SnS2 (Fd-3m): finding the shear strain between [001] and [110] that gives the wanted minimum direct gap

At what shear strain between [001] and [110] does SnS2 (Fd-3m) get a minimum direct gap of 1.18 eV, within 0.01 eV? Calculations with PBEsol+D3 in PySCF answer that. Before these runs, all structures were relaxed with r2SCAN. The available runs are at 0, +1.8, +3.6 and +5.4 %, and computing at any other setting was not possible.

Starting at +3.6 %, the result is 1.10 eV.

The result falls short, but one point can't tell which way to move. At 0 %, the second run gives 1.25 eV.

A straight line through the last two runs reaches the target at about +1.7 %. The nearest available setting is +1.8 %, which gives 1.18 eV.

Close enough: the result is within tolerance, and three runs were needed in total.